### Which of the crystals of space group C2/c comes closest to the wanted band gap

Which of 11 crystals of space group C2/c has a band gap of 1.59 eV, within 0.20 eV? To find out, we calculate the band gap for one candidate after another with r2SCAN in GPAW 26.7.0. The following table lists the mean atomic mass of all candidates, which is already available.

```
candidate	mean atomic mass (u)
LaNbO4	49.3
BiO2	80.3
BaN2	55.1
LaNbS4	60.0
SiGe2	57.8
CO2	14.7
Ge2SnO6	40.0
PdP2	56.1
NaFeSn2O6	41.2
LaNbSe4	91.3
InCuO	64.8
```

The choice is guided by a pattern seen in earlier results for crystals of space group C2/c: a higher mean atomic mass mostly comes with a smaller band gap. For CO2, the first candidate, the calculation yields 7.76 eV. Because the result is too high, we choose InCuO next, whose mean atomic mass of 64.8 u is higher. Its value is 0.00 eV. Drawing a straight line through the two latest results suggests a mean atomic mass of roughly 54.5 u. The closest remaining crystal is BaN2, at 55.1 u, which yields 0.00 eV. Below target. A candidate with a lower mean atomic mass is taken: NaFeSn2O6, mean atomic mass = 41.2 u, giving 1.64 eV. Since the result agrees with the target value, 1.59 eV, within the tolerance, this is the crystal we wanted.